Maximum zone-centre phonon frequency without LO shift search among crystals of space group R32 that contain oxygen

Which of 11 crystals of space group R32 that contain oxygen has a maximum zone-centre phonon frequency without LO shift of 549 cm⁻¹ within 4 cm⁻¹? Candidates calculated in turn with PBEsol using the unnamed code. Earlier calculations give the following bulk modulus for the candidates.

| candidate | bulk modulus (GPa) |
|---|---|
| YGaO3 | 173.24 |
| GaInO3 | 189.75 |
| CdSnO3 | 153.03 |
| AlFeO3 | 211.00 |
| YTlO3 | 136.69 |
| ZnSnO3 | 170.57 |
| YAlO3 | 181.92 |
| YInO3 | 156.37 |
| CrBiO3 | 152.62 |
| AlInO3 | 200.90 |
| ScInO3 | 177.18 |

Guide for the search: in earlier results for crystals of space group R32 that contain oxygen, maximum zone-centre phonon frequency without LO shift mostly rises with bulk modulus, a higher bulk modulus going with a higher maximum zone-centre phonon frequency without LO shift.

Start with YInO3: 578 cm⁻¹.

Too high, so the search moves to a lower bulk modulus. CrBiO3, with 152.62 GPa, gives 597 cm⁻¹.

CrBiO3 moved the result away from the target, against the rule of thumb. Bulk modulus does not decide alone. Search continues. Since the result is too high, the next candidate has a lower bulk modulus. This is YTlO3, with 136.69 GPa. Its result: 547 cm⁻¹.

This is the crystal sought. Search closed.